**Matching a required minimum optical phonon frequency among crystals of three elements**

Which of 15 crystals of three elements reaches a minimum optical phonon frequency of 129.24 cm⁻¹, within 4.00 cm⁻¹? Candidates are calculated one after another with PET-OMAD-S in UPET.

The candidates and their bulk moduli, from earlier calculations:

\begin{tabular}{lr}
\hline
candidate & bulk modulus (GPa) \\
\hline
Al2InSb3 (Imm2) & 45.42 \\
Sr6TiO8 (Fm-3m) & 95.84 \\
AlGa4P5 (I-4m2) & 79.13 \\
Cu3TeC (Pmmm) & 100.84 \\
TaCo2Rh (P4/mmm) & 243.86 \\
MgPdBi (half-Heusler) & 75.14 \\
Ge2PbC (P-6m2) & 67.76 \\
LiBi6Se8 (R-3) & 36.68 \\
NaTiS2 (R-3m) & 63.54 \\
CdPb3S4 (R-3m) & 59.52 \\
K4CdAs2 (R-3m) & 14.92 \\
Hf2VN3 (P-3m1) & 256.93 \\
ZrSn3Te8 (R-3m) & 28.33 \\
CoRuSi2 (P4/mmm) & 240.71 \\
Zr2MoN3 (P-3m1) & 265.67 \\
\hline
\end{tabular}

Among crystals of three elements, a higher bulk modulus has mostly gone with a higher minimum optical phonon frequency in earlier results. The search uses this to choose candidates.

Candidate one, LiBi6Se8, yields 32.58 cm⁻¹. The value is too low. CoRuSi2, whose bulk modulus is higher at 240.71 GPa, gives 128.10 cm⁻¹. With this result inside the tolerance, this crystal is the answer. The search ends.